Using PBE in SIESTA, we calculate the band gap of 13 crystals of space group Pm one by one until one comes within 0.1 eV of 0.8 eV. All geometries were relaxed with PBEsol beforehand.

The mean atomic mass is already known for every candidate, as listed below.

\begin{tabular}{lr}
\hline
candidate & mean atomic mass (u) \\
\hline
ZrCu2PbTe4 & 116.99 \\
Zr2SiGeO8 & 34.26 \\
ZrWO5 & 50.72 \\
BaTi2PbO6 & 53.63 \\
ZrCu2PbSe4 & 92.67 \\
ZrTa3Si4 & 93.30 \\
Pt4Te2Se3S3 & 114.05 \\
LaYCo4Cu4As4 & 72.67 \\
ZrCu2PbS4 & 69.22 \\
YAl4Ga3N8 & 32.38 \\
Ga3InN4 & 47.50 \\
Ni4Ir4Si5Ge3 & 85.12 \\
HfSiGeN4 & 47.89 \\
\hline
\end{tabular}

Among crystals of space group Pm, a higher mean atomic mass has mostly gone together with a smaller band gap in earlier results, which helps guide the choice here.

1. The first candidate is ZrCu2PbTe4, and its band gap comes out as 0.0 eV.
2. Too low, so the next candidate should have a lower mean atomic mass. We take ZrTa3Si4 (93.30 u) and get 0.0 eV.
3. To bring the value up, we choose a crystal with a lower mean atomic mass, namely LaYCo4Cu4As4 (72.67 u). The result is 0.0 eV.
4. Since that falls short, we go for a lower mean atomic mass. ZrWO5, with a mean atomic mass of 50.72 u, gives 0.7 eV.

This is close enough to the target of 0.8 eV, so the search ends with this crystal after four runs.